Using PET-OMat-S calculations in UPET, one crystal at a time, we look among 12 crystals of space group I4/mmm for a density of 7.33 g/cm³, within 0.40 g/cm³. We begin with the mean atomic mass, already known for each candidate and collected in the table.

```
candidate,mean atomic mass (u)
Al7Pt,47.99
Ag5AuPt6,158.90
In2CuO4,51.03
HfCo2Pt2,137.30
AlCo2Pt,84.98
LuPb2,196.46
Hf2Zn,140.79
La2TeO2,87.48
K4Na2MnCl8,36.06
Ba2Ca3As2O2,64.08
SmMn2Si2,63.28
Sn,118.71
```

Earlier results give a useful hint here. For crystals of space group I4/mmm, a higher mean atomic mass mostly goes together with a higher density, so we can use the mean atomic mass of each candidate to guide the choice.

For Hf2Zn, our first candidate, the result is 11.84 g/cm³. We are above the target and therefore move to a lower mean atomic mass. For La2TeO2, at 87.48 u, we find 6.42 g/cm³. The value lies below the target, so the next candidate should have a higher mean atomic mass. We take Sn, with 118.71 u, and obtain 7.10 g/cm³. We have therefore found the crystal we were looking for, after three runs in total.